Using LDA in VASP, we calculate the volume per atom of Cd2PbO4 (spinel) at several settings of the share of Cd replaced by Mg, looking for the one that gives 11.60 Å³ within 0.10 Å³. Runs are available at 0, 25, 50, 75 and 100 % and at no other settings.

A first calculation at 50 % yields 12.92 Å³. That is too high. With one run we cannot yet tell which way to go, so we try 25 % next and get 13.57 Å³. The last step went the wrong way, so we go to the other side, to 75 %. This gives 12.26 Å³. We moved in the right direction, just not far enough. At 100 % we get 11.57 Å³. That result is close enough to 11.60 Å³, and we can stop. Interpolated between the runs, the setting for exactly 11.60 Å³ is about 98.9 %.